Looking for the right minimum direct gap among crystals that contain silicon

Which of 10 crystals that contain silicon has a minimum direct gap of 4.4 eV, within 0.2 eV? Calculations with WC in FLEUR, one candidate at a time, can find out. The structures themselves come from an earlier relaxation with r2SCAN. The table below lists the mean atomic mass of each candidate, known beforehand.

```
candidate   structure  mean atomic mass (u)
Si5Ge3           Amm2                 44.79
SiGe             R-3m                 50.36
SiO2             Pa-3                 20.03
ZrSiC2            R3m                 35.83
Si3GeO8          C2/m                 23.74
Sr2HfSiO6       Fm-3m                 47.78
Si3Ge5           Pmm2                 55.93
SiGe3O8          C2/m                 31.16
MgSiAsP    I2_12_12_1                 39.57
CrSi2          P6_222                 36.06
```

Among crystals that contain silicon, a higher mean atomic mass has mostly gone together with a smaller minimum direct gap in earlier results, and that pattern guides the search.

First up is Si5Ge3, with a result of 0.5 eV.

To bring the value up, a crystal with a lower mean atomic mass is chosen: SiO2, at 20.03 u. It gives 4.5 eV.

This crystal fits, and the search ends here.